**Screening films with (11-20) faces that contain nitrogen by work function**

We want to find, among 8 films with (11-20) faces that contain nitrogen, a crystal whose work function is 2.151 eV, allowing 0.100 eV. The work function is calculated for one candidate after another with PBE in SIESTA.

From earlier calculations we already know the mean nearest-neighbour distance of every candidate. They are collected here.

| candidate | crystal structure | film | mean nearest-neighbour distance (Å) |
|---|---|---|---|
| Ti4C3N(11-20) | R-3m | 7.6 Å | 2.0842 |
| MoN(11-20) | WC type | 8.5 Å | 2.1295 |
| TaN(11-20) | WC type | 4.4 Å | 2.1229 |
| ZnSnN2(11-20) | P-6m2 | 7.4 Å | 2.0927 |
| Sr2N(11-20) | R-3m | 5.8 Å | 2.4036 |
| WN(11-20) | WC type | 11.5 Å | 2.1554 |
| Ca2N(11-20) | R-3m | 5.3 Å | 2.2530 |
| CaMg2BiN(11-20) | – | 10 Å, N at the surface | 2.3566 |

In earlier results for films with (11-20) faces that contain nitrogen, the mean nearest-neighbour distance and the work function mostly move in opposite directions: a larger mean nearest-neighbour distance tends to come with a smaller work function. This informs which candidate we take.

For WN(11-20), the first candidate, the work function is 4.188 eV. The result exceeds the target. Next comes CaMg2BiN(11-20), with a larger mean nearest-neighbour distance of 2.3566 Å, and it gives 2.134 eV. This is the crystal we were looking for, and the search ends here.